**Matching a set substitution energy within a group of point defects in crystals that contain iodine**

Among 12 point defects in crystals that contain iodine, one with a substitution energy of 0.432 eV (tolerance 0.080 eV) is sought. Each candidate is calculated in turn with PET-OMat-S+D3(BJ) in UPET.

Known changes in volume per atom of the candidates, from earlier calculations:

| candidate | crystal structure | defect | change in volume (%) |
|---|---|---|---|
| MgCdI2Br2 | Pmm2 | Te-doped, cell of 24 atoms | −1.014 |
| SbSeI | Pnma | As-doped, cell of 24 atoms | −0.783 |
| SbI3 | R-3 | Pb-doped, −0.5% biaxial strain in the (0001) plane, cell of 32 atoms | 0.417 |
| BiSbS2I2 | Pmc2_1 | Ge-doped, cell of 24 atoms | −1.591 |
| PtI2 | P-1 | Bi-doped, cell of 36 atoms | 2.876 |
| ThSnI6 | P-31c | Y-doped, cell of 32 atoms | −1.010 |
| Cu3AgI4 | P-43m | Zn-doped, cell of 32 atoms | −0.183 |
| KIF4 | I4/mcm | S-doped, cell of 24 atoms | −2.663 |
| BiSeI | Pnma | Te-doped, cell of 24 atoms | −1.293 |
| AgI | wurtzite | Se-doped, cell of 36 atoms | −1.598 |
| RbKIBr | P4/mmm | S-doped, cell of 32 atoms | −2.137 |
| YIO | P4/nmm | S-doped, cell of 24 atoms | −1.832 |

Among point defects in crystals that contain iodine, a larger change in volume per atom has mostly gone with a lower substitution energy in earlier results, and the choice follows this.

Se-doped AgI comes first and yields 1.134 eV. The result is too high. Zn-doped Cu3AgI4, with the larger change in volume per atom of −0.183 %, follows and gives 0.542 eV. Linear estimate from the last two results: change in volume per atom about 0.080 %. Closest remaining: Pb-doped SbI3 at 0.417 %, result −0.515 eV. No remaining candidate lies in the required change in volume per atom window of −0.183 % to 0.417 %, which follows from the results and the rule that guided the search. The search therefore stops here, after three runs. Closest was Zn-doped Cu3AgI4, at 0.542 eV.